## Finding the biaxial strain in the (100) plane that gives SiGeO4 (Cmmm) the wanted strain normal to the plane

We want to find the biaxial strain in the (100) plane at which SiGeO4 (Cmmm) has a strain normal to the plane of 0.785 %, within 0.070 %. The runs are done with RPBE in GPAW. Keep in mind that calculations are available only at -2, -1, +1 and +2 %, so the answer has to be one of these settings.

At -1 %, the first calculation yields 0.369 %. So far the result is too low. Recall that a crystal that is stretched in a plane usually gets thinner across it. Following that, we try -2 % next and obtain 0.740 %. That is close enough to the target of 0.785 %, and the search ends after two runs.